For Ga5SbAs2P2 (R3m), we search for the biaxial strain in the (0001) plane that brings the density to 4.600 g/cm³, within 0.020 g/cm³. Each run uses GFN1-xTB in tblite. The available runs use -3, -1.5, 0, +1.5 and +3 %, and nothing lies in between.

At 0 %, the first calculation yields 4.663 g/cm³. The current result is too high. Since stretching a crystal usually lowers its density, the next run moves to +1.5 %, which gives 4.565 g/cm³. No available setting meets the target of 4.600 g/cm³. The neighbouring settings 0 % and +1.5 % bracket it, yet both miss the tolerance. Of the two, +1.5 % comes closest at 4.565 g/cm³, and a linear interpolation places the target near +1.0 %.